At which pressure does the lattice parameter a of SiC (R3m) come to 2.81 Å, within 0.01 Å? Calculations with PBEsol, carried out in the unnamed code, are used to answer this. Runs are possible at 0, 3, 6 and 9 GPa, and at no intermediate or other setting.

Starting at 0 GPa, the calculation gives 2.86 Å.
It is known that pressure usually shortens the lattice parameters. As the value so far is too high, the next setting lies on the side this indicates, and the run at 3 GPa gives 2.84 Å.
The direction was correct but the step was insufficient. At 6 GPa, further along, the result is 2.83 Å.
Since the last step went the right way but fell short, the next run is at 9 GPa. It yields 2.81 Å.
This result is acceptable within the tolerance, which ends the search.